The target was a density of 7.879 g/cm³ for CoNi2PtSi4 (Pm), with a tolerance of 0.009 g/cm³, and the setting to find was the biaxial strain in the (010) plane. All runs used PBE in VASP. The set of settings open to calculation was -2, -1, 0, +1 and +2 %, and nothing else.

The first run, at 0 %, gave 7.781 g/cm³. Since stretching a crystal usually lowers its density and the current value was too low, the next run went to -1 %. That run gave 7.828 g/cm³. A straight line through the last two runs reached the target at about -2.1 %. The nearest available setting was -2 %, which gave 7.881 g/cm³. The result was within the tolerance, which ended the search after three runs.